Among 14 crystals of space group P3, one with a density of 12.373 g/cm³ (tolerance 0.400 g/cm³) is sought. Candidates are calculated one after the other with PBEsol in VASP 6.6.1. Known values of the mean atomic mass for the candidates are collected in this table.

| candidate | mean atomic mass (u) |
|---|---|
| Na2PIO8 | 27.65 |
| Cr3Ag2TeSe4S2 | 73.28 |
| Ca3Ag3As2P | 69.41 |
| SrAlGaGe2O8 | 35.20 |
| Si3GeO8 | 23.74 |
| Ta3Mo3C2N | 96.53 |
| Na2PBrO8 | 23.74 |
| Na2PClO8 | 20.03 |
| ZrSi2GeO8 | 29.00 |
| ZrSiGe2O8 | 32.71 |
| Zr2HfW3N6 | 83.04 |
| TiSi2GeO8 | 25.39 |
| MgZnCdHgS4 | 66.37 |
| Si3SnO8 | 27.58 |

For crystals of space group P3, previous results indicate that the density is mostly higher where the mean atomic mass is higher. This trend is used to choose candidates.

1. For Si3GeO8, the first crystal calculated, the result is 2.416 g/cm³.
2. Since the value is too low, the next candidate is Ta3Mo3C2N, with a higher mean atomic mass of 96.53 u. Its result is 12.546 g/cm³.

This crystal is the one sought, and the search ends with two runs in total.